The aim is to find the strain along a shortest lattice vector under uniaxial stress at which GeSnSe2S2 (single layer) attains an ionisation energy of 5.70 eV, to within 0.02 eV. Calculations with WC in GPAW 26.7.0 provide the answer. We restrict the runs to -2, -1, 0, +1 and +2 %, and no intermediate settings are computed.

We begin at 0 % and obtain 5.79 eV.

This is too high, and a single run does not show which way to go, so a second run follows at -1 %. It gives 5.69 eV.

This is within the tolerance of the target value, so the search ends.